At which biaxial strain in the (100) plane does the Fermi velocity of HfTiCN (P4/mmm) reach 6.89 ×10⁵ m/s, within 0.01 ×10⁵ m/s? LAK calculations in VASP are used to find out. The calculations start from structures that had already been relaxed with r2SCAN. Runs are restricted to -2.4, -1.6, -0.8 and 0 %, with no intermediate settings possible.

We start at -0.8 % and obtain 7.00 ×10⁵ m/s. With the value too high and only one point so far, the next calculation is placed at -1.6 %, which yields 7.09 ×10⁵ m/s.

The last two runs, joined by a straight line, point to about +0.18 %. At 0 %, the nearest setting available, the result is 6.89 ×10⁵ m/s. With the result this close to 6.89 ×10⁵ m/s, within the tolerance, no further runs are needed. The search took three runs.